# Matching a target band gap within crystals that contain arsenic

Using r2SCAN+SOC in the unnamed code, I calculate the band gap of 8 crystals that contain arsenic one at a time until one reaches 2.9 eV within 0.1 eV. The geometries come from a prior relaxation carried out with PBE.

For every candidate, the mean atomic mass is known in advance and given below.

```
candidate          mean atomic mass (u)
In6As (R-3m)                        109
Li4CuAgAs2 (R3m)                     44
Ga4Sb3As (Amm2)                      90
Li2BiAsCl12 (P-1)                    45
Al6As (R-3m)                         34
Ga6As (R-3m)                         70
B6As (R-3m)                          20
AlInAsP (P-4m2)                      62
```

The choice follows what earlier results show for crystals that contain arsenic, namely that the band gap tends to fall as the mean atomic mass rises.

The first candidate is AlInAsP, with a band gap of 1.2 eV.

That is too low, so I take a crystal with a lower mean atomic mass next: Al6As, whose mean atomic mass is 34 u. It gives 0.0 eV.

With Al6As the result went the wrong way, which shows that the mean atomic mass is not the only factor. I carry on. Since that is too low, we choose B6As, with a lower mean atomic mass of 20 u, and obtain 2.9 eV.

This is the crystal I was looking for, so the search ends here.